In this example we want to find the strain along [001] under uniaxial stress at which the mean nearest-neighbour distance of Mg2C (antifluorite) comes to 2.312 Å, within 0.001 Å. We answer this with calculations using r2SCAN+D4 in VASP. Only -3.6, -2.4, -1.2 and 0 % are available as settings for the runs, and any answer must be chosen from among them.

We begin with a first run at 0 %, which gives 2.340 Å. With a value that is too high, we can use what physics tells us to pick the next setting. In this case stretching a crystal usually moves its atoms apart, which points toward −1.2 %, and that setting gives 2.330 Å. The last two runs define a straight line that crosses the target at around −3.4 %. At −3.6 %, the closest setting to that, the result is 2.312 Å. This is close enough to 2.312 Å to count as a match, so no further runs are needed. In total we made three runs.